The shear strain between [11-20] and [1-100] at which the band gap of SiC (wurtzite) reaches 2.436 eV, within 0.020 eV, is sought here by calculations with r2SCAN in the unnamed code. The settings considered here are restricted to 0, +2.25, +4.5 and +6.75 %.

An initial run is made at 0 % and results in 2.652 eV.

Since the result at the outermost setting already exceeded the target, only settings on one side were left. The calculation was then repeated with +4.5 %, which gave 2.441 eV. With this value, the target of 2.436 eV is met within the tolerance, so the search was ended after two runs.